Locating a prescribed formation energy among crystals with the cubic perovskite structure that contain iodine

The task is to identify, among 8 crystals with the cubic perovskite structure that contain iodine, one with a formation energy of -0.921 eV/atom within 0.040 eV/atom. Calculations with TPSS in VASP are carried out for one candidate at a time.

Earlier calculations provide the volume per atom for every candidate, as set out in the following table.

<table>
<tr><th>candidate</th><th>volume per atom (Å³)</th></tr>
<tr><td>KGeI3</td><td>40.87</td></tr>
<tr><td>NaGeI3</td><td>39.93</td></tr>
<tr><td>RbGeI3</td><td>41.37</td></tr>
<tr><td>CsPbI3</td><td>52.44</td></tr>
<tr><td>CsSrI3</td><td>54.80</td></tr>
<tr><td>CsBaI3</td><td>63.34</td></tr>
<tr><td>TlGeI3</td><td>39.70</td></tr>
<tr><td>CsSnI3</td><td>49.98</td></tr>
</table>

Within crystals with the cubic perovskite structure that contain iodine, earlier results suggest that the formation energy is mostly lower where the volume per atom is larger. The candidates are chosen with this in mind.

The search started from NaGeI3, for which the calculated formation energy is -0.670 eV/atom.

The result lies above the target. Accordingly, RbGeI3 was selected, whose volume per atom of 41.37 Å³ is larger. Its calculation yielded -0.909 eV/atom.

This crystal meets the requirement, and the search is accordingly closed.